Target: a mean nearest-neighbour distance of 1.862 Å ± 0.001 Å for GeO2 (rutile). Runs with PBEsol in the unnamed code vary the shear strain between [001] and [110] until the target is met. Runs are possible only at 0, +2.25, +4.5 and +6.75 %.

Starting at 0 %, the calculation returns 1.884 Å. The opening run takes an extreme setting. Its value comes out too high, so only the settings on one side stay in play. Next is +2.25 %, which gives 1.877 Å. The linear estimate from the last two runs is about +7.1 %. We run at +6.75 %, the closest available setting, and get 1.862 Å. This meets the target of 1.862 Å within the tolerance, and the search stops.

In order of execution, the runs are as follows.

| strain (%) | mean nearest-neighbour distance (Å) |
|---|---|
| 0 | 1.884 |
| 2.25 | 1.877 |
| 6.75 | 1.862 |